Finding the strain along [0001] under uniaxial stress that gives GaInN2 (P3m1) a target minimum direct gap

We want the minimum direct gap of GaInN2 (P3m1) to come to 0.39 eV, give or take 0.01 eV, and we look for the strain along [0001] under uniaxial stress that does this. Each run is a revPBE calculation in FLEUR. Before these calculations, the structures had been relaxed with PBEsol, which is not the method used for the values here. The available settings are -1, -0.5, 0, +0.5 and +1 %, and no others can be used for a run.

Our first calculation is at 0 %. It gives 0.33 eV. The value is below the target, but one run does not show the direction. So we try −0.5 %, which gives 0.36 eV. The linear estimate from the two latest results is about −1.00 %. The closest setting to that is −1 %, which gives 0.39 eV. This matches the target of 0.39 eV within the tolerance, so the search stops after three runs.